## Which of the crystals of space group R-3m has the wanted density?

Which of 10 crystals of space group R-3m has a density of 3.65 g/cm³, within 0.10 g/cm³? I calculate the density with PBE in VASP, one candidate at a time. For every candidate I already know the mean atomic mass, as the following table shows.

| candidate | mean atomic mass (u) |
|---|---|
| BeHN2 | 9.51 |
| AlBAs2 | 46.91 |
| PbTe2 | 154.13 |
| Mn2SbN3 | 45.61 |
| Sb3P2 | 85.45 |
| SnCl | 77.08 |
| Ti3Al | 42.65 |
| BaCaF4 | 42.23 |
| V3MoS8 | 42.10 |
| Mg2ZnS3 | 35.03 |

Within crystals of space group R-3m, the earlier data show that a higher mean atomic mass usually means a higher density. This guides which crystal I look at next.

My first calculation is for Sb3P2, and it gives 5.99 g/cm³.

Too high, so the next candidate should have a lower mean atomic mass. I pick Mg2ZnS3, with 35.03 u, which gives 2.40 g/cm³.

A straight line through the last two results puts the target at a mean atomic mass of about 52.59 u. Of the crystals left, AlBAs2 comes nearest, with 46.91 u, and it gives 4.68 g/cm³.

Fitting a straight line through the two latest results, I estimate a mean atomic mass of about 41.54 u. No remaining crystal is closer than V3MoS8, with 42.10 u, which gives 3.62 g/cm³.

With this crystal I have found the one with 3.65 g/cm³, after four runs in all.